Search for a density target among crystals of space group Pm-3m that contain carbon

Target: density = 5.39 g/cm³ ± 0.30 g/cm³. Candidates: 12 crystals of space group Pm-3m that contain carbon. Method: SCAN in VASP, one candidate per run. Known mean atomic mass of the candidates:

```
candidate  mean atomic mass (u)
ScCd3C                       79
ZrRu3C                       81
Lu3TlC                      148
La3TlC                      127
Sc3GaC                       43
ScGa3C                       53
In4CN3                       64
Hf4CN3                       96
Sc3InC                       52
Sc3CdC                       52
Sc3AlC                       35
Lu3InC                      130
```

The choice is guided by earlier results for crystals of space group Pm-3m that contain carbon, in which a higher mean atomic mass was mostly accompanied by a higher density.

1. Lu3InC is calculated first. Its density is 10.20 g/cm³.
2. The result exceeds the target. The next candidate has a lower mean atomic mass: ScCd3C (79 u), giving 6.67 g/cm³.
3. From a straight line through the two latest results, the mean atomic mass sought is about 61 u, so In4CN3, whose mean atomic mass of 64 u is nearest among those remaining, is calculated next. It gives 8.28 g/cm³.
4. Contrary to the guide, In4CN3 moves the result away from the target. The mean atomic mass is therefore not the only factor, and the search goes on. Since the value lies above the target, Sc3AlC is chosen for its lower mean atomic mass of 35 u. It yields 3.16 g/cm³.
5. Since the value lies below the target, ScGa3C is chosen for its higher mean atomic mass of 53 u. It yields 5.47 g/cm³.

This is the crystal sought. The search is complete after five runs.